## Finding the pressure that gives Ti2CS (P6_3/mmc) a chosen lattice parameter a

We look for the pressure at which the lattice parameter a of Ti2CS (P6_3/mmc) reaches 3.181 Å within 0.002 Å, and answer this with PBE calculations in ABINIT. Calculations are possible at 0, 2, 4 and 8 GPa and at no intermediate or further settings.

At 0 GPa, the first run yields 3.204 Å. So far the result is too high, and pressure usually shortens the lattice parameters. The search therefore continues with 2 GPa and obtains 3.192 Å.

Drawing a straight line through the last two results, we expect the target at about 3.8 GPa. The nearest setting, 4 GPa, yields 3.180 Å. With this value inside the tolerance, no further run is needed.